Goal: find the share of Au replaced by Ag at which the band gap of CsAuO (I4/mmm) is 2.94 eV, give or take 0.02 eV. The calculations are done with HSE06@PBE in GPAW. Before these calculations, all structures were relaxed with PBEsol. The available settings are 0, 25, 50, 75 and 100 %, and no others can be run.

The first run, at 75 %, gives 2.83 eV. That falls short of the target. To see which way to go we need a second run, at 50 %, and it gives 2.75 eV. The last step went the wrong way, so the next run is on the other side, at 100 %. It gives 2.95 eV. That lands within the tolerance, so we are done after three runs.